### SrHF (half-Heusler): volume per atom against biaxial strain in the (001) plane

Search for the biaxial strain in the (001) plane that brings the volume per atom of SrHF (half-Heusler) to 15.687 Å³, within 0.030 Å³, using PET-OMAD-S+D3(BJ) calculations in UPET. Only -1.5, -0.75, 0, +0.75 and +1.5 % can be run, and nothing else is available.

Run 1, at 0 %, gives 15.532 Å³.

The result is too low, and stretching a crystal usually gives it more volume. Moved to +0.75 % accordingly, which gives 15.670 Å³.

This is close enough to 15.687 Å³, so the search ends here, after two runs.